Our target is a band gap of 3.5 eV, within 0.1 eV, among 9 crystals of space group R-3. The band gap is calculated one crystal at a time with PBE0@PBE in GPAW 26.7.0. The crystal structures had been relaxed beforehand, using r2SCAN. The table below gives the mean atomic mass of each candidate, which is known beforehand.

```
candidate   mean atomic mass (u)
CdSnO3                        56
LaPb2BiO6                     86
RbAsF6                        34
Mg6TeSeO12                    27
TlAsF6                        49
LaSn2BiO6                     68
TaNbAg2O6                     59
TlSbO3                        75
Mg6TeSO12                     25
```

Earlier results give a guide for crystals of space group R-3: when the mean atomic mass is higher, the band gap is mostly smaller.

1. The first candidate, RbAsF6, comes out at 9.0 eV.
2. Too high, so we move to a higher mean atomic mass and try LaPb2BiO6 (86 u), which gives 3.5 eV.

At 3.5 eV, LaPb2BiO6 reaches the target. The search needed two runs.